AlB2N3 (P3m1): the pressure that gives a wanted change in volume per atom

We searched for the pressure that brings the change in volume per atom of AlB2N3 (P3m1) to -8.6 % within 0.2 %, using rev-vdW-DF2 in VASP 6.6.1. The calculations are limited to 1, 2, 3 and 4 GPa.

The first run, at 4 GPa, gives -9.6 %. With the first run at an extreme setting and its value too low, the search can only continue to one side. 2 GPa gives -7.6 %. From a straight line through the last two runs, the estimate is 3.0 GPa. The run at 3 GPa, nearest to it, gives -8.7 %. That matches -8.6 % within tolerance, so the search stops here, after three runs.